Out of 14 crystals that contain gallium, one with a minimum direct gap of 2.36 eV is sought, within 0.08 eV. Each candidate is calculated in turn with PBE in VASP. Known values of the mean nearest-neighbour distance, from earlier calculations, are listed for each candidate below.

| candidate | structure | mean nearest-neighbour distance (Å) |
|---|---|---|
| Ga2AsP | P-4m2 | 2.421 |
| Ga3InN4 | C2/m | 2.106 |
| TiGa2O5 | C2/c | 1.930 |
| Ga3InO6 | R3 | 1.978 |
| AlGa2As3 | P6_3mc | 2.484 |
| GaInO3 | R32 | 2.058 |
| Ga3InN4 | Cm | 1.990 |
| Ga2InN3 | R3 | 1.999 |
| AlGa2P3 | R3 | 2.381 |
| Ga2SiGeO7 | Cm | 1.729 |
| AlGaAg2Te4 | I-4 | 2.700 |
| Al2Ga2AsP3 | Pm | 2.395 |
| Al2GaN3 | Cmcm | 1.903 |
| Ga2In3N5 | R-3m | 2.256 |

In crystals that contain gallium, as earlier results show, the minimum direct gap mostly falls as the mean nearest-neighbour distance rises: a larger mean nearest-neighbour distance goes with a smaller minimum direct gap. This guides the search.

First comes GaInO3, with a minimum direct gap of 1.57 eV. That is too low, so the next candidate has a smaller mean nearest-neighbour distance: Al2GaN3, with 1.903 Å. It gives 2.34 eV. The result meets the target value 2.36 eV. This crystal is the one sought, found after two runs.